This memo describes a search for the biaxial strain in the (0001) plane at which MgZnSe2 (R3m) has a band gap of 1.529 eV, within 0.008 eV. Each run is a calculation with PBEsol in FLEUR. The calculations were performed on crystal structures previously relaxed with LDA. The available settings are limited to -0.75, 0, +0.75 and +1.5 %, and no runs are possible between or beyond them.

Starting at 0 %, the calculation gives 1.676 eV.

The value is too high, and a single run does not indicate the direction. A second run at +1.5 % therefore follows, and it gives 1.530 eV. That is within the accepted range of the target, so the search finishes here.